For MoO3 (single layer), the biaxial strain in its plane giving a minimum direct gap of 2.92 eV, with a tolerance of 0.01 eV, was searched for. The calculations were carried out at the PBE level using CP2K 2026.2. The accessible settings are restricted to 0, +0.5, +1 and +2 %, and no runs are possible at any other value.

The search was started at +2 %. The result was 3.04 eV. A value above the target was obtained in the first run, which used a setting at one end of the range. The search is therefore continued on the one remaining side, with +0.5 %. The result is 2.84 eV.

A linear estimate from the two most recent runs gives about +1.10 %. Since +1 % is the nearest available setting, it was used. The result was 2.92 eV. The target of 2.92 eV is thus met within the tolerance, and the search is ended after three runs.